Among 10 crystals of space group P4/nbm, I looked for one with a formation energy of -3.3894 eV/atom, within 0.1000 eV/atom, calculating one at a time with PBE in VASP 6.6.1. From calculations done before, the volume per atom of each candidate is as follows:

\begin{tabular}{lr}
\hline
candidate & volume per atom (Å³) \\
\hline
PtBi4 & 29.03 \\
Dy2Al12Ni & 18.66 \\
GeCO4 & 8.10 \\
BaSn2PbO6 & 14.38 \\
ZrHfO4 & 11.21 \\
ZrGeO4 & 10.60 \\
ZrTiO4 & 10.77 \\
Ho2Ga12Ni & 18.45 \\
NiBi4 & 27.81 \\
Nd2Ga12Ni & 19.07 \\
\hline
\end{tabular}

The guide here was a trend from earlier results for crystals of space group P4/nbm, in which a larger volume per atom mostly comes with a higher formation energy.

I started with PtBi4, which gave -0.1125 eV/atom.

To bring the value down, I chose ZrHfO4, with a smaller volume per atom of 11.21 Å³, and it gave -3.4545 eV/atom.

So the answer is ZrHfO4, at -3.4545 eV/atom. It took two runs.